Strain normal to the plane of Ga2TeS (R-3m) as a function of biaxial strain in the (10-10) plane

The search determines the biaxial strain in the (10-10) plane at which the strain normal to the plane of Ga2TeS (R-3m) reaches -0.383 % to within 0.100 %, using PBEsol calculations in VASP 6.6.1. The runs are restricted to -1, -0.5, +0.5 and +1 %.

A first calculation at -1 % yields 1.013 %. The result is too high, and because a crystal that is stretched in a plane usually gets thinner across it, the correction points toward -0.5 %. The run there gives 0.475 %. By a straight line through the two latest runs, the target lies at about +0.30 %, so +0.5 % is next, giving -0.448 %. This is within the tolerance of the target, and the search ends.